**Looking among crystals that contain indium for one with the wanted band gap**

Which of these 14 crystals that contain indium has a band gap of 1.226 eV, within 0.050 eV? To find out, I calculate the band gap for one candidate at a time with PBEsol in FLEUR MaX-R8.1. The structures used here come from an earlier relaxation with PBE, not with the method used for these values.

The mean atomic mass of each candidate is already known and is listed below.

| candidate | mean atomic mass (u) |
|---|---|
| In2BrCl (P4/mmm) | 86.25 |
| AlInSbP (Pmm2) | 73.63 |
| AlInAsP (Pmm2) | 61.92 |
| Ca2TaInO6 (P4/mmm) | 47.19 |
| InAg2Au (Heusler) | 131.88 |
| ScInN2 (P-3m1) | 46.95 |
| YIn4N5 (I4/m) | 61.82 |
| CuInS2 (P3m1) | 60.62 |
| Na2In3SnPb2 (Pmmm) | 115.44 |
| InSb (zinc blende) | 118.29 |
| AlGaIn3Sb5 (Cm) | 105.00 |
| InP (zinc blende) | 72.90 |
| Al3Ga2InN6 (Cm) | 34.94 |
| MgIn4CdO8 (F-43m) | 51.71 |

In earlier results for crystals that contain indium, the ones with a higher mean atomic mass were mostly the ones whose band gap was smaller, and that guided the order of the search. The first candidate was In2BrCl, with a band gap of 1.021 eV. Too low, so the search moved to a lower mean atomic mass. The next candidate, AlInSbP with 73.63 u, gave 0.159 eV. Here the rule of thumb failed: AlInSbP moved the result away from the target. Other things besides the mean atomic mass play a part, and the search went on. Since the result is below the target, I moved to a lower mean atomic mass and took Al3Ga2InN6 (34.94 u), which gave 1.963 eV. From the two latest results, a straight line suggests a mean atomic mass of roughly 50.75 u. Among the remaining candidates, MgIn4CdO8 is closest with 51.71 u. Its result was 1.228 eV. That matches the target of 1.226 eV within the tolerance, so this is the crystal I was looking for. It took four runs to find it.